The search covers 12 crystals that contain arsenic and stops at one whose mean nearest-neighbour distance is 2.4099 Å, within 0.0100 Å. Calculations use PBE in VASP, one candidate per run.

The table below gives the known mean atomic mass for every candidate.

```
candidate            mean atomic mass (u)
Na4NbSbAs4 (I222)                   60.63
Al5GaAs4P2 (Cm)                     47.19
Ga2SbAs3 (Imm2)                     81.00
Ga6As (R-3m)                        70.47
AlGa3As2P2 (R3m)                    55.99
Ga4AsN3 (P-43m)                     49.48
FeAgAs (P4/nmm)                     79.55
AlGa5SbAs5 (P2)                     72.66
MgGeAsP (R3m)                       50.71
Zr5Bi3As (P6_3/mcm)                128.66
AlIn4As3P2 (R3m)                    77.30
CaZn2AsP (P3m1)                     55.35
```

Earlier results for crystals that contain arsenic show that those with a higher mean atomic mass mostly have a larger mean nearest-neighbour distance. The search uses this to choose the next candidate.

Calculation of Ga6As comes first and gives 2.4569 Å. To lower the result, the search moves to a lower mean atomic mass, choosing AlGa3As2P2 (55.99 u). Its result is 2.4150 Å. The value meets the target 2.4099 Å within the tolerance, so this crystal is the result of the search.